### Search over biaxial strain in the (0001) plane for a wanted bulk modulus of AlBAsN (R3m)

Sought: the biaxial strain in the (0001) plane at which AlBAsN (R3m) has a bulk modulus of 162.9 GPa, within 1.0 GPa. Calculations with PBEsol in Quantum ESPRESSO. Runs are possible only at -3, -2, -1 and 0 %.

At 0 % the value is 152.8 GPa. The first run used the extreme setting, and its value was too low, so only settings on one side remain. Next is -2 %, giving 173.0 GPa.

A straight line through the last two results points to about -1.0 %. The nearest setting, -1 %, gives 163.6 GPa. That matches 162.9 GPa within tolerance, and the search stops here, after three runs.